# A search among crystals of space group Cm for a given Young's modulus

Among 10 crystals of space group Cm, one with a Young's modulus of 101.19 GPa, within 9.00 GPa, is sought. Calculations with PET-MAD-S 1.6 in UPET 0.3.1 are run one candidate at a time.

We start from known values of the volume per atom. Earlier calculations give them for all candidates, as listed below.

| candidate | volume per atom (Å³) |
|---|---|
| NbW3Si6Ge2 | 14.0 |
| Cu4SiGeTe6 | 26.5 |
| Ga5SbAs4 | 23.9 |
| Si4Ge5Sn2C | 21.3 |
| Ge2Pb2TeSe3 | 29.6 |
| Zn4Te2SeS | 24.7 |
| Al2InB3N6 | 9.0 |
| AlGa2InSb4 | 30.6 |
| TaNbAs2P2 | 17.1 |
| TaNb5P6 | 15.9 |

Among crystals of space group Cm, a larger volume per atom mostly goes with a lower Young's modulus. This follows from earlier results and guides the search.

The search begins with Zn4Te2SeS. Its Young's modulus is 68.87 GPa. Since the value is too low, we move to a smaller volume per atom. The candidate is Ga5SbAs4 (23.9 Å³), which gives 94.98 GPa. The result is close enough to the target of 101.19 GPa. This crystal is the answer, found after two runs.